This brief records a search among 9 crystals of space group Cm that contain sulfur for an effective electron mass of 0.58 mₑ (tolerance 0.02 mₑ). Each candidate is calculated in turn with CP2K at the PBE level. All calculations start from geometries previously relaxed with PBEsol.

The band gap of each candidate is known from earlier calculations and is listed below.

\begin{tabular}{lr}
\hline
candidate & band gap (eV) \\
\hline
CdPbS2 & 1.20 \\
Al2Ga2Se5S & 0.75 \\
ZnCd6Te6S & 0.68 \\
Ge5Te3S2 & 0.47 \\
Al2Ga2Se3S3 & 0.82 \\
Cd6TeSe2S3 & 0.43 \\
Zn5CdSe3S3 & 1.46 \\
AlGaSeS2 & 1.06 \\
AlGaIn2S6 & 1.08 \\
\hline
\end{tabular}

The selection is guided by a trend seen in earlier results for crystals of space group Cm that contain sulfur: those with a larger band gap tend to have a larger effective electron mass.

1. The first candidate is Ge5Te3S2, with an effective electron mass of 0.17 mₑ.
2. Being too low, the last result points to a larger band gap. AlGaSeS2, with 1.06 eV, is calculated next and gives 0.59 mₑ.

Since the value is sufficiently close to the target of 0.58 mₑ, this is the crystal that was being looked for. The search required two runs.